At what strain along [100] under uniaxial stress does the volume per atom of Ga2InSb2As (Cm) reach 28.54 Å³, to within 0.02 Å³? We answer this with calculations using PBEsol in VASP. Only the settings 0, +0.8, +1.6 and +2.4 % are open to calculation, and no values in between can be tried.

At +1.6 %, the starting point, the result is 28.66 Å³. So far the value is too high. Physics gives a clear hint here: stretching a crystal usually gives it more volume. Following that hint, we move to 0 % and obtain 28.41 Å³.

Drawing a straight line through the last two results, we expect the target at roughly +0.83 %. We run at +0.8 %, the closest available setting, and obtain 28.53 Å³. The search is finished, since this value is close enough to 28.54 Å³. It took three runs.